Search among point defects in crystals that contain cadmium for a target gap between filled and empty levels

This search goes through 13 point defects in crystals that contain cadmium to find a gap between filled and empty levels of 1.01 eV within 0.10 eV. The calculations use HSE06 in the unnamed code, one candidate at a time. Earlier calculations provide the distance to the site's neighbours for every candidate. The following table collects these values.

| candidate | crystal structure | defect | mean distance to neighbours (Å) |
|---|---|---|---|
| CdSiSnO5 | C2/c | Ga-doped, cell of 32 atoms | 1.8293 |
| CdGeP2 | I-42d | Br-doped, cell of 32 atoms | 2.8148 |
| CdAg2SnSeS3 | Cm | 8.33% Cl | 2.7848 |
| GaCdSbSe | R3m | 25% Ag | 2.6629 |
| GaCd2AgTe4 | I-42m | Al-doped, cell of 32 atoms | 2.6325 |
| BeCdGe2As4 | I-4 | Ga-doped, cell of 40 atoms | 2.4735 |
| BeCd3S4 | P-43m | Se-doped, cell of 32 atoms | 2.2852 |
| Mg2CdSe3 | Cc | 5.56% As | 2.6503 |
| CdTe | wurtzite | S-doped, cell of 36 atoms | 2.6048 |
| Mg2CdSeS2 | Cmc2_1 | Au-doped, cell of 36 atoms | 2.5692 |
| CdSe | wurtzite | 6.25% Zn | 2.4979 |
| CdS | wurtzite | Hg-doped, cell of 36 atoms | 2.5645 |
| In2CdO4 | spinel | 12.5% Ga | 2.0357 |

Earlier results for point defects in crystals that contain cadmium show that those with a larger distance to the site's neighbours mostly have a smaller gap between filled and empty levels. This guides the choice among the candidates. The search starts with Se-doped BeCd3S4, which gives 2.60 eV. Since the value is too high, CdAg2SnSeS3 with 8.33% Cl is taken next for its larger distance to the site's neighbours of 2.7848 Å. The result is 0.00 eV. From a straight line through the last two results, the target lies at a distance to the site's neighbours of about 2.5907 Å. The next candidate is S-doped CdTe, with 2.6048 Å. Its result is 1.50 eV. A linear estimate gives a distance to the site's neighbours of about 2.6636 Å. Among the remaining candidates, GaCdSbSe with 25% Ag comes closest at 2.6629 Å. It gives 0.00 eV. Too low a result calls for a smaller distance to the site's neighbours. The candidate Al-doped GaCd2AgTe4, at 2.6325 Å, gives 1.43 eV. The value lies above the target. The next choice is Mg2CdSe3 with 5.56% As, with a larger distance to the site's neighbours of 2.6503 Å. It gives 0.97 eV. The target is met by Mg2CdSe3 with 5.56% As, at 0.97 eV. In total, six runs were made.